We are given 10 crystals of space group P-3m1. We look for one whose minimum direct gap equals 1.24 eV to within 0.09 eV. Each candidate is calculated separately with PBEsol in Quantum ESPRESSO.

The table lists the formation energy of each candidate. These values come from earlier calculations.

<table>
<tr><th>candidate</th><th>formation energy (eV/atom)</th></tr>
<tr><td>NaLi2LaBi2</td><td>−0.7272</td></tr>
<tr><td>BaSr2S3</td><td>−2.1769</td></tr>
<tr><td>CdPb2Se3</td><td>−0.5093</td></tr>
<tr><td>Rb2BaMgP2O8</td><td>−2.6026</td></tr>
<tr><td>Rb4TiPtBr12</td><td>−1.3823</td></tr>
<tr><td>CaZn2P2</td><td>−0.7169</td></tr>
<tr><td>CdPb2S3</td><td>−0.5471</td></tr>
<tr><td>Y2S3</td><td>−2.0593</td></tr>
<tr><td>Li2InRhO4</td><td>−1.3985</td></tr>
<tr><td>Ba3Ta2PbO9</td><td>−2.7802</td></tr>
</table>

Among crystals of space group P-3m1, a higher formation energy mostly goes with a smaller minimum direct gap. This is known from earlier results. It helps us choose the next candidate.

A first calculation for Ba3Ta2PbO9 yields a minimum direct gap of 2.65 eV. Too high. Next comes Y2S3, with a higher formation energy of −2.0593 eV/atom. It yields 1.92 eV. A linear estimate from the last two results suggests a formation energy of about −1.3878 eV/atom. Among those left, Rb4TiPtBr12 is nearest, at −1.3823 eV/atom. Its result is 1.30 eV. This lies within the tolerance. The search therefore stops at this crystal.